Among 10 films that contain cerium, which one has a surface energy of 1.7 J/m², within 0.1 J/m²? PBEsol calculations in the unnamed plane-wave code are run for one candidate at a time. The mean nearest-neighbour distance of each candidate is known from earlier calculations. The table lists them.

| candidate | crystal structure | film | mean nearest-neighbour distance (Å) |
|---|---|---|---|
| CeB6(111) | Pm-3m | 4.7 Å | 1.79 |
| CeYAg2Se4(100) | C2/m | 18.5 Å | 2.74 |
| Ce2AsN(11-20) | R-3m | 7.5 Å | 2.45 |
| CeCo2Si2(100) | I4/mmm | 7.8 Å | 2.35 |
| Th2CeO6(001) | Immm | 17.5 Å | 2.32 |
| CeGaNi2As(100) | I4mm | 4.1 Å | 2.37 |
| CeNiAs(11-20) | P6_3/mmc | 4.0 Å | 2.46 |
| CeCu2SiGe(100) | I4mm | 4.1 Å | 2.47 |
| CeAl3(111) | Cu3Au type | 9.9 Å | 2.89 |
| Na2CeYSe4(010) | C2/m | 4.2 Å | 2.75 |

For films that contain cerium, earlier results indicate that the surface energy is mostly lower where the mean nearest-neighbour distance is larger. The search uses this to decide which candidate to try.

The first candidate is CeCo2Si2(100). Its surface energy is 2.0 J/m².

Above the target. A larger mean nearest-neighbour distance is needed, so CeCu2SiGe(100) comes next, with 2.47 Å. Its result is 1.7 J/m².

This is the one that was looked for, with the target of 1.7 J/m² met.